Among 8 crystals of space group I-4m2 that contain phosphorus, which one has an elastic constant C11 of 152.7 GPa to within 2.0 GPa? I find out by calculating candidates one by one with PBE, in the unnamed plane-wave code. Earlier calculations give the following values of formation energy for the candidates.

| candidate | formation energy (eV/atom) |
|---|---|
| GaIn4P5 | -0.2637 |
| Al3As2P | -0.5320 |
| Ga3As2P | -0.3685 |
| In3AsP2 | -0.2354 |
| AlGa2In2P5 | -0.3734 |
| Ga2In3P5 | -0.2949 |
| AlGa4P5 | -0.4730 |
| In3As2P | -0.2347 |

In earlier results for crystals of space group I-4m2 that contain phosphorus, crystals with a higher formation energy mostly had a lower elastic constant C11. I rely on this when picking the next candidate.

For In3AsP2, the first candidate, the result is 99.0 GPa.

To bring the value up I take AlGa4P5, whose formation energy of -0.4730 eV/atom is lower. It yields 153.8 GPa.

This crystal fits 152.7 GPa, and it ends the search after two runs.